# A target band gap for LiCuS (half-Heusler) and the pressure that yields it

At which pressure does the band gap of LiCuS (half-Heusler) reach 1.12 eV, within 0.02 eV? We answer this with calculations using PBEsol in the unnamed plane-wave code. Only a fixed set of settings is available. These are 0, 4, 8 and 12 GPa.

The first setting tried is 12 GPa. It yields 1.42 eV. The first run sits at one end of the available settings. Its value is too high. Settings on one side remain to be tried. Next comes 8 GPa, with a result of 1.28 eV. The last two runs give a linear estimate of about 3.4 GPa. The nearest available setting is 4 GPa. There we get 1.13 eV. The result agrees with 1.12 eV within the tolerance. The search ends after three runs.